## Selecting among crystals of space group Cmmm by maximum zone-centre phonon frequency without LO shift

The candidates are 15 crystals of space group Cmmm, and the target is a maximum zone-centre phonon frequency without LO shift of 304.18 cm⁻¹, within 30.00 cm⁻¹. Calculations with PBEsol in VASP treat them one at a time.

For each candidate, the mean nearest-neighbour distance is known from earlier calculations and appears in the following table.

```
candidate  mean nearest-neighbour distance (Å)
MgW                                     2.6985
BaSrO4                                  1.8564
Mn2InB2                                 2.0617
NbMn                                    2.5501
Co2WMo                                  2.6054
Mg5ZnO6                                 2.1018
CaZnO2                                  2.0387
TiTaS4                                  2.3779
SrCaZr2O6                               2.1710
AlMo                                    2.6773
TiTeO4                                  2.0011
ZrSnO4                                  2.0798
In3Ni2Cu                                2.6027
TiWO4                                   1.9713
NbInO4                                  2.0013
```

Among crystals of space group Cmmm, a larger mean nearest-neighbour distance mostly goes with a lower maximum zone-centre phonon frequency without LO shift, according to earlier results. The search uses this trend to pick the next candidate.

Mn2InB2 comes first and gives 931.29 cm⁻¹. This is too high, so a crystal with a larger mean nearest-neighbour distance is next: AlMo, with 2.6773 Å. It gives 364.36 cm⁻¹. Since the result exceeds the target, the next choice is MgW, whose mean nearest-neighbour distance of 2.6985 Å is larger. It yields 291.41 cm⁻¹. This is the crystal sought, and the search ends.